The question was at which pressure the change in volume per atom of Al2AsP (P3m1) came to -1.40 %, within 0.10 %. This was answered by LDA calculations in GPAW. Runs were possible only at 0.5, 1, 1.5 and 2 GPa.

A first calculation at 1 GPa gave -1.17 %. Too high. With only one point the direction was not known, so a second run followed at 2 GPa, giving -2.28 %. The results at 1 GPa and 2 GPa lay on either side of the target. A run at 1.5 GPa, between the two, gave -1.73 %. Neither 1 GPa nor 1.5 GPa gave a result within the tolerance, although the target of -1.40 % fell between them and no setting lay between the two. The nearest result was -1.17 %, from 1 GPa. Interpolating linearly between them gave an estimate of about 1.21 GPa.